### Volume per atom of AlAsO4 (I-4) and the share of As replaced by P required for a given value

Which share of As replaced by P gives AlAsO4 (I-4) a volume per atom of 15.822 Å³, to a tolerance of 0.040 Å³? Runs with PBEsol in VASP 6.6.1 settle the question. The available runs are limited to the settings 0, 25, 50, 75 and 100 %.

At 75 %, the starting point, the result is 15.921 Å³.

The value exceeds the target. As one run does not reveal the direction, 25 % is tried next, giving 16.308 Å³.

The change moved away from the target, and 100 %, in the opposite direction, is tried next, giving 15.803 Å³.

That result lies within the tolerance, and the search is complete.